Among 12 iron-doped crystals, one with a substitution energy of 1.60 eV within 0.08 eV is sought. Candidates are calculated one after the other with MACE-MPA-0+D3(BJ) using MACE 0.3.16.

The following table lists the change in volume per atom of the candidates, taken from earlier calculations.

```
candidate   crystal structure                      defect  change in volume (%)
Ga3AlAs4                   Pm  Fe-doped, cell of 32 atoms                −0.851
WMoSe2S2                P-6m2  Fe-doped, cell of 24 atoms                −0.138
Al2Ga3As5                 R3m  Fe-doped, cell of 30 atoms                −0.830
Mo2SeS3                 P-6m2  Fe-doped, cell of 36 atoms                −0.107
W4Se7S                   P3m1  Fe-doped, cell of 36 atoms                −0.369
MoS2                 P6_3/mmc  Fe-doped, cell of 24 atoms                 0.113
Al2Ru                    Fddd  Fe-doped, cell of 48 atoms                −0.367
IrSi                    P2_13  Fe-doped, cell of 32 atoms                −0.880
Ga3In2As4P                R3m  Fe-doped, cell of 30 atoms                −0.917
Co8Si7Ge                   R3  Fe-doped, cell of 32 atoms                −0.153
GaInTe2                 P-6m2  Fe-doped, cell of 32 atoms                −0.004
Ga4Te3S                    Cm  Fe-doped, cell of 32 atoms                 0.025
```

For iron-doped crystals, previous results suggest that the change in volume per atom and the substitution energy tend to rise together: those with a larger change in volume per atom mostly have a higher substitution energy. This serves as a guide in the present search.

The calculation for Fe-doped Co8Si7Ge, taken first, gives −0.06 eV.

To raise the result, a candidate with a larger change in volume per atom is selected, namely Fe-doped MoS2 (0.113 %). It yields 2.36 eV.

Drawing a straight line through the two most recent results, the target corresponds to a change in volume per atom of roughly 0.029 %. Among the candidates left, Fe-doped Ga4Te3S, with 0.025 %, lies closest, and its calculation gives 1.78 eV.

The straight line defined by the last two results reaches the target at a change in volume per atom of approximately −0.002 %. The next calculation is therefore made for Fe-doped GaInTe2, whose change in volume per atom of −0.004 % is closest, and gives 1.64 eV.

The result matches the target of 1.60 eV within the tolerance, so this crystal is identified as the one sought.